Here we search for the biaxial strain in the (001) plane that brings the basal-plane Drude plasma energy of Ir (fcc) to 10.50 eV within 0.03 eV, using PBEsol in VASP. We can only run the calculation at the following settings: -3, -1.5, +1.5 and +3 %.

The first run, at -1.5 %, gives 10.83 eV. The value is above the target, but one run does not show the direction. So we try +1.5 %, which gives 10.56 eV. Right direction, not yet far enough. Going on to +3 % gives 10.42 eV. Between +1.5 % and +3 % there is no further setting to try, and neither of them comes within the tolerance of the target, even though 10.50 eV lies between their results. The closer one is +1.5 %, giving 10.56 eV. Drawing a straight line between the two results, the target is reached at about +2.1 %.